**Screening crystals of space group P6_3mc for a given density**

Among 10 crystals of space group P6_3mc, we look for a density of 4.915 g/cm³, within 0.200 g/cm³. The density of each candidate is calculated in turn, with PBE+D3(BJ) in GPAW.

The mean atomic mass of all candidates is known beforehand and is given in the table.

| candidate | mean atomic mass (u) |
|---|---|
| GaS | 50.89 |
| SnS2 | 60.94 |
| GeSeS | 61.22 |
| PtTeS | 118.25 |
| GaTe | 98.66 |
| Zn2CdTe3 | 104.33 |
| MoTeS | 85.20 |
| GaSe | 74.35 |
| HfTeSe | 128.35 |
| TaPC2 | 58.99 |

Among crystals of space group P6_3mc, a higher mean atomic mass has mostly gone with a higher density in earlier results. This tells us where to look first.

1. We start with MoTeS. Its density is 7.014 g/cm³.
2. Since we are above the target, we move to a lower mean atomic mass. The candidate is GaS (50.89 u), and it gives 3.886 g/cm³.
3. A straight line through the last two results puts the target at a mean atomic mass of about 62.18 u. Of the candidates left, GeSeS comes nearest, with 61.22 u, and it gives 4.892 g/cm³.

That is within the tolerance, so this crystal is the one we wanted.